The target was a volume per atom of 11.99 Å³, within 0.50 Å³. The candidates were 10 crystals that contain arsenic. I calculated one at a time, with revPBE+D3(BJ) in VASP.

The table lists the mean atomic mass of each candidate. These values were known beforehand.

| candidate | mean atomic mass (u) |
|---|---|
| GaAs (zinc blende) | 72 |
| ZrAs (P6/mmm) | 83 |
| BAs (P4/mmm) | 43 |
| GaAs (wurtzite) | 72 |
| In3As (Cu3Au type) | 105 |
| InAs (zinc blende) | 95 |
| BAs (Pmmm) | 43 |
| AlAs (zinc blende) | 51 |
| SrCu2As2 (I4/mmm) | 73 |
| Co2As (P-6m2) | 64 |

Earlier results for crystals that contain arsenic show that those with a higher mean atomic mass mostly have a larger volume per atom. I used that to pick the next candidate.

ZrAs came first, with a result of 21.13 Å³. Too high. Next was AlAs, with a lower mean atomic mass of 51 u. The result was 22.40 Å³. The result for AlAs moved away from the target, against the rule of thumb. So mean atomic mass isn't all that counts. I carried on with the search. Being too high, this result points to a crystal with a lower mean atomic mass. The choice falls on BAs (P4/mmm) (43 u), which yields 12.30 Å³. That matches 11.99 Å³ within the tolerance. This is the one. It took three runs.